The target is a band gap of 3.96 eV, with a tolerance of 0.20 eV, among 13 crystals that contain zinc. Each candidate is calculated in turn with vdW-DF-cx in SIESTA. The geometries come from an earlier relaxation with PBE. The mean atomic mass is already known for every candidate and is listed below.

| candidate | mean atomic mass (u) |
|---|---|
| Ba3Mg2ZnB3O9F3 (R3) | 36 |
| Mg2Zn2Te3Se (R3m) | 80 |
| Zn2GeSbP (P4mm) | 71 |
| Ba3MgZn2B3O9F3 (R3) | 38 |
| ZnIn4CdO8 (F-43m) | 55 |
| ZnFeSeS (Cm) | 58 |
| ZnSnN2 (Pna2_1) | 53 |
| ZnGeN2 (Pna2_1) | 42 |
| ZnSiN2 (Pna2_1) | 30 |
| Zn2Hg2TeSeS2 (Pm) | 100 |
| ZnBe3Te2S2 (R3m) | 51 |
| MgHfZn4 (Pmma) | 77 |
| ZnGaTlO4 (R3m) | 58 |

Earlier results for crystals that contain zinc show that those with a higher mean atomic mass mostly have a smaller band gap. This guides the choice of candidates.

First in line is ZnFeSeS, with a band gap of 0.00 eV.

The result falls short of the target. Moving to a lower mean atomic mass, the next candidate is Ba3Mg2ZnB3O9F3 (36 u), which gives 4.06 eV.

The search ends here, since this crystal meets the target of 3.96 eV.